Calculations with PBEsol in VASP are used to determine the biaxial strain in the (001) plane at which the volume per atom of ZrTiPb2O6 (I4mm) equals 13.282 Å³, within 0.002 Å³. It is assumed that runs are possible at -1.5, -0.75, 0, +0.75 and +1.5 % and at no other settings.

The search is begun at 0 %, where 13.333 Å³ is found.
It is known that stretching a crystal usually gives it more volume. With the current value too high, the setting is therefore moved to -1.5 %, and 13.282 Å³ is obtained.
This value is accepted, as it lies within the tolerance of the target.